The task is to find the biaxial strain in the (010) plane at which Sc2GeTe2Se2 (Pmm2) has a density of 5.042 g/cm³, to within 0.010 g/cm³. Calculations with PBE, run in GPAW 26.7.0, are used for this. Only the settings -0.75, 0, +0.75 and +1.5 % can be computed.

At 0 %, the starting point, the result is 5.104 g/cm³. So far the value is too high. It is known that stretching a crystal usually lowers its density. The search therefore moves to +0.75 %, with the result 5.038 g/cm³. The target is reached within the tolerance after two runs, and the search ends here. By interpolation between the runs, the exact target of 5.042 g/cm³ would lie at about +0.705 %.